**Search over strain along [0001] under uniaxial stress for a chosen mean nearest-neighbour distance of SiGe (P-3m1)**

Target: a mean nearest-neighbour distance of 2.4053 Å for SiGe (P-3m1), within 0.0009 Å. Calculations with Tersoff in LAMMPS search over strain along [0001] under uniaxial stress. Only the settings 0, +1.2, +2.4 and +3.6 % are available for runs.

The search starts at 0 % and gets 2.3907 Å. The current value is too low. As stretching a crystal usually moves its atoms apart, the search steps to +1.2 % and obtains 2.3999 Å.

A linear estimate from the last two runs puts the target near +1.9 %. The closest setting, +2.4 %, yields 2.4056 Å. That meets the target of 2.4053 Å within tolerance. The search stops here, after three runs.

Table of runs, in order of execution:

| strain (%) | mean nearest-neighbour distance (Å) |
|---|---|
| 0 | 2.3907 |
| 1.2 | 2.3999 |
| 2.4 | 2.4056 |